Search over pressure for BeTe (zinc blende). Goal: band gap = 2.68 eV within 0.01 eV. Runs: G0W0@LDA, ABINIT 10.8.3. Geometry from a prior relaxation with PBEsol. Runs are available only at 0, 2, 4 and 6 GPa.

Run 1, at 0 GPa: 2.75 eV.

Result of the first run is above the target. That run already sat at the limit of the range, so the search can only move one way. 2 GPa gives 2.67 eV. This is within the tolerance around the target of 2.68 eV, so the search ends here after two runs.